## Finding the biaxial strain in the (100) plane at which HfWO5 (Pm) reaches a target mean nearest-neighbour distance

The task is to find the biaxial strain in the (100) plane at which HfWO5 (Pm) has a mean nearest-neighbour distance of 1.9237 Å, to within 0.0006 Å. Calculations with SevenNet-0, performed in SevenNet 0.13.0, provide the answer. Calculations can be carried out only at the following settings: -1.5, -0.75, 0, +0.75 and +1.5 %.

At 0 %, the calculation yields 1.9305 Å. The value obtained so far is too high. Since stretching a crystal usually moves its atoms apart, the next run uses −1.5 %, which gives 1.9241 Å. The result falls within the tolerance, and the search stops after two runs.